Goal: the strain along [110] under uniaxial stress at which the uniaxial stress of NbRu (P4/mmm) reaches -2.275 GPa, within 0.400 GPa. Calculations with PBEsol in GPAW answer this. Only the settings -2.4, -1.2, +1.2 and +2.4 % are available for runs.

Starting at +1.2 % gives 1.990 GPa.

The value so far is too high. Since more stretching needs more tensile stress, the next run used -2.4 %, which gave -4.015 GPa.

A straight line through the last two results meets the target at about -1.4 %, so we run at the nearest available setting, -1.2 %, and get -2.014 GPa.

-2.014 GPa at -1.2 % meets the target of -2.275 GPa. Total: three runs.